# Choosing pressure to set the Fermi velocity of Ni2BrN (P3m1)

Using PBEsol in Quantum ESPRESSO 7.5, I look for the pressure at which Ni2BrN (P3m1) reaches a Fermi velocity of 2.33 ×10⁵ m/s, within 0.01 ×10⁵ m/s. Available settings: 0, 5, 10, 15 and 20 GPa. Calculations at other settings are not possible.

My first run is at 20 GPa. It gives 2.59 ×10⁵ m/s. My first run used the setting at one end of the range, and its result came out too high. That leaves only settings on one side, so I ran 15 GPa next, which gives 2.54 ×10⁵ m/s.

Right direction, but too short a step. I continue to 10 GPa and get 2.48 ×10⁵ m/s. From a straight line through the last two points, the target lies at roughly -2.5 GPa. I use 0 GPa and get 2.33 ×10⁵ m/s. The value is close enough to 2.33 ×10⁵ m/s, so I end the search after four runs.

All runs from this brief appear below in the order in which they were made.

<table>
<tr><th>pressure (GPa)</th><th>mean Fermi velocity (×10⁵ m/s)</th></tr>
<tr><td>20</td><td>2.59</td></tr>
<tr><td>15</td><td>2.54</td></tr>
<tr><td>10</td><td>2.48</td></tr>
<tr><td>0</td><td>2.33</td></tr>
</table>